The target is a minimum direct gap of 2.25 eV for ScAl2InN4 (Pm), within 0.01 eV. The setting to vary is biaxial strain in the (100) plane. Each run uses PBE in ABINIT. The structures came from an earlier relaxation. That relaxation used PBEsol. The settings at which a calculation may be performed are restricted to 0, +0.5, +1 and +1.5 %.

The first run is at 0 %. It gives 2.30 eV.

The first value was too high. It came from a setting at the end of the range. Every other setting lies on the same side. We try +1 % and get 2.26 eV. This result is within the tolerance. In total the search used two runs.